Our target is a transverse speed of sound of 1.492 km/s, with a tolerance of 0.030 km/s, somewhere among 10 crystals of space group Pm. We calculate the candidates one by one with SevenNet-0 in SevenNet 0.13.0. The following table gives the known mean atomic mass of each candidate.

```
candidate     mean atomic mass (u)
Zr4Pt3RuSi4                     97
Ni3IrSi4                        60
AlInBiAs                       106
Co5Ni3Si3Ge5                    57
La2LuYO6                        64
Si5Ge8Sn6C                      72
Be7HgTe8                        80
PtPb3Te2Se2                    154
Al3GaSb2As2                     68
Zr3WSi2Ge2                      82
```

In earlier results for crystals of space group Pm, the transverse speed of sound has mostly been lower where the mean atomic mass is higher, so the mean atomic mass serves as a guide for picking candidates. First up is Co5Ni3Si3Ge5, with a result of 2.445 km/s. That is too high, so the next candidate has a higher mean atomic mass: AlInBiAs, with 106 u. It gives 1.483 km/s. Since this matches 1.492 km/s within the tolerance, the search ends with this crystal.